We search 11 crystals that contain scandium for a volume per atom of 11.530 Å³, within 0.200 Å³. The calculations use r2SCAN+D3(BJ)-ATM in the unnamed plane-wave code. One candidate is done at a time. For each candidate the mean atomic mass is available in advance:

```
candidate  structure  mean atomic mass (u)
Sc3InO6          R-3                    35
YSc2AlN4          Cm                    33
ScAuF4          Cmmm                    53
RbScO2      P6_3/mmc                    41
Sc2TaNbO8       Cmmm                    41
YSc4N5          I4/m                    34
ScInN2          P3m1                    47
Sc2SiGeO7         Cm                    28
Sc2O3           Fdd2                    28
Sc2C        I4_1/amd                    34
YScV2O8          I-4                    30
```

In crystals that contain scandium, the volume per atom is mostly larger where the mean atomic mass is higher. Earlier results show this, and we use it to choose. Start with ScAuF4. Result: 16.212 Å³. The last result is too high. So a crystal with a lower mean atomic mass is next: Sc3InO6, with 35 u. It gives 11.882 Å³. Too high. Next comes a crystal with a lower mean atomic mass, YSc4N5 (34 u). Result: 11.979 Å³. The result for YSc4N5 moved away from the target. This goes against the rule of thumb. So the mean atomic mass is not all that counts. The search goes on. Since the result is too high, the next candidate has a lower mean atomic mass. This is YSc2AlN4, with 33 u. Its result: 11.492 Å³. The result is within the tolerance. The search ends with this crystal.